Task: tune the biaxial strain in the (0001) plane until MoTeS (R3m) has an in-plane stress of −7.3 GPa, within 0.6 GPa. All runs are PBE+D3(BJ) in VASP 6.6.1. The available settings are limited to -3, -1.5, +1.5 and +3 %, and the answer must be sought among these.

Run 1 at +3 % gives 5.6 GPa. With the value too high and knowing that more stretching needs more tensile stress, we step over to −1.5 %. That run gives −3.3 GPa. From a straight line through the two latest results, the target should be near −3.5 %. At −3 %, the closest option, the result is −7.0 GPa. That matches −7.3 GPa within the tolerance. Search finished.

Below is the full list of runs described above, kept in run order.

\begin{tabular}{lr}
\hline
strain (\%) & in-plane stress (GPa) \\
\hline
3 & 5.6 \\
-1.5 & -3.3 \\
-3 & -7.0 \\
\hline
\end{tabular}